## Crystals of four elements with a prescribed electronic permittivity

Among 13 crystals of four elements, we look for one with an electronic permittivity of 3.91, to within 0.20. Candidates are calculated one after another with PBEsol in the unnamed plane-wave code. For each candidate, the minimum direct gap is already available from previous calculations:

| candidate | structure | minimum direct gap (eV) |
|---|---|---|
| Na3LiNb4O12 | C2 | 3.9 |
| Mg2SiGeO6 | C2/m | 3.6 |
| TaNbIn2O8 | P2 | 3.5 |
| AlGa2AsP2 | C222_1 | 1.4 |
| Al4CdAs4Se | R3m | 1.4 |
| ZrSi4GeN8 | Pm | 2.6 |
| Ba2LaSbO6 | Fm-3m | 4.2 |
| BaBiAsO6 | P312 | 1.8 |
| Mg2TaAlO6 | Fm-3m | 1.7 |
| YScAl2O6 | Imm2 | 3.9 |
| ZnBe3SeS3 | R3m | 2.6 |
| LuYAl2O6 | Imm2 | 4.5 |
| Ba2LaTaO6 | C2/m | 3.7 |

The choice is guided by earlier results for crystals of four elements: in these, a larger minimum direct gap mostly comes with a lower electronic permittivity.

ZnBe3SeS3 is calculated first and gives 5.84. To lower the result, Mg2SiGeO6 is taken next, with a larger minimum direct gap of 3.6 eV. It gives 3.72. This is the crystal that was looked for. The search took two runs.